Sought is the thickness of a film with (010) faces at which WMo (Cmmm) has a density of states near the Fermi level of 1.01 states/eV per atom, within 0.01 states/eV per atom. Calculations with PBE in CP2K are used. The settings available for runs are limited to 4.5, 6.8, 9 and 11.3 Å.

At 6.8 Å, a value of 0.88 states/eV per atom is obtained. Too low. A second run at 11.3 Å is needed to establish the direction and gives 0.75 states/eV per atom.

Going the other way, a run at 4.5 Å gives 1.01 states/eV per atom. Since the target is reached within the tolerance, the search is complete.